Finding the biaxial strain in the (111) plane that gives ZnO (zinc blende) a chosen band gap

The question was at which biaxial strain in the (111) plane the band gap of ZnO (zinc blende) reached 0.492 eV, within 0.006 eV. We answered it with PBEsol calculations in Quantum ESPRESSO. Runs were possible only at 0, +1, +2 and +3 %.

A first run at 0 % came out at 0.617 eV. The first run had used the setting at one end of the range. Its result was too high. Only settings on one side were left. The next was +2 %. It gave 0.536 eV. Fitting a straight line to the last two points gave about +3.1 %. At +3 %, the nearest available setting, the value was 0.493 eV. That fell within the tolerance. No further run was needed.